## Which of the point defects in crystals that contain tin meets a substitution energy target

The search covers 10 point defects in crystals that contain tin. Sought: a substitution energy of 1.210 eV within 0.080 eV, calculated with PBEsol in the unnamed code, one candidate per run.

Candidates and their change in volume per atom from prior calculations:

\begin{tabular}{lrrr}
\hline
candidate & crystal structure & defect & change in volume (\%) \\
\hline
CdSnSb2 & R3m & S-doped, cell of 28 atoms & -1.44 \\
Mo3Sn & Pm-3n & In-doped, cell of 32 atoms & -0.04 \\
Ti2Sn & P6\_3/mmc & Zr-doped, cell of 36 atoms & 0.86 \\
Cu5Au3Sn8 & P2/m & In-doped, cell of 32 atoms & -0.25 \\
Mg2SnSe3 & Immm & Bi-doped, cell of 30 atoms & 0.56 \\
In2SnTe & I-42d & Cd-doped, cell of 32 atoms & -0.43 \\
SiGe4SnN8 & I-4 & In-doped, cell of 28 atoms & 2.93 \\
Nb3Sn & Pm-3n & Ga-doped, cell of 32 atoms & -0.90 \\
Ba2ZrSnO6 & P4/mmm & Cl-doped, cell of 40 atoms & 4.42 \\
MgSnAsP & I2\_12\_12\_1 & Bi-doped, cell of 32 atoms & 1.14 \\
\hline
\end{tabular}

For point defects in crystals that contain tin, change in volume per atom and substitution energy have mostly risen together in earlier results: a larger change in volume per atom, a higher substitution energy. Candidates are picked accordingly.

1. The first candidate, S-doped CdSnSb2, gives −0.015 eV.
2. Since the value is below the target, In-doped Mo3Sn follows, with its larger change in volume per atom of −0.04 %. It gives 0.419 eV.
3. A straight line through the last two results puts the target at a change in volume per atom of about 2.51 %. Nearest among those left: In-doped SiGe4SnN8 (2.93 %), giving 2.001 eV.
4. The last two results, joined by a straight line, place the target near a change in volume per atom of 1.45 %. Of the remaining candidates, Bi-doped MgSnAsP (1.14 %) is closest. Result 1.210 eV.

This crystal is the one sought. Search complete.